At which pressure does the lattice parameter a of CdSnPbSe3 (I4mm) come to 4.21 Å, within 0.01 Å? Calculations with PET-MAD-S 1.6, performed in UPET, are used to answer this. Calculations are available only at the following settings: 0, 2, 4 and 8 GPa.

An initial run is made at 0 GPa and gives 4.26 Å. At this stage the result is too high. It is known that pressure usually shortens the lattice parameters. The search therefore moves to 2 GPa, where the value is 4.20 Å. This satisfies the tolerance, and the search is concluded. By interpolation between the runs, a value of exactly 4.21 Å corresponds to about 1.67 GPa.